Using PBEsol in VASP 6.6.1, we vary the thickness of a film with (101) faces for WSi2 (I4/mmm) until its surface energy comes to 2.513 J/m², within 0.004 J/m². Only the settings 5.9, 8.9, 11.9 and 14.8 Å are available for runs.

Our first run is at 14.8 Å. It yields 2.429 J/m². An extreme setting was used first, and the result was too low. The remaining candidates all lie on one side of it. Next is 8.9 Å, with a result of 2.453 J/m². We are closer, but not there yet. Going further, to 5.9 Å, gives 2.510 J/m². This is within the tolerance, so the search ends here.